The density of 10 crystals of two elements is calculated one candidate after another with LAK in VASP 6.6.1, until one is within 0.2 g/cm³ of 4.1 g/cm³.

The table lists the mean atomic mass of the candidates, which is already available.

```
candidate   structure  mean atomic mass (u)
Si3Ge2           R-3m                 45.90
ScSb        rock salt                 83.36
Zr3Sn           Pm-3n                 98.10
NbNi3          I4/mmm                 67.25
ZnS            P6_3mc                 48.72
NbC          P6_3/mmc                 52.46
TiSi2            Fddd                 34.68
Li5Mg3           Cmmm                 13.45
ZnCd3      Cu3Au type                100.65
Ta3Cu2          P-3m1                133.99
```

For crystals of two elements, earlier results indicate that the density is mostly higher when the mean atomic mass is higher. This rule guided the next choice. The search begins with Li5Mg3, which gives 1.1 g/cm³. The value is below the target, and ZnS, with a higher mean atomic mass of 48.72 u, is tried next. It gives 4.0 g/cm³. This crystal is therefore the one that was looked for.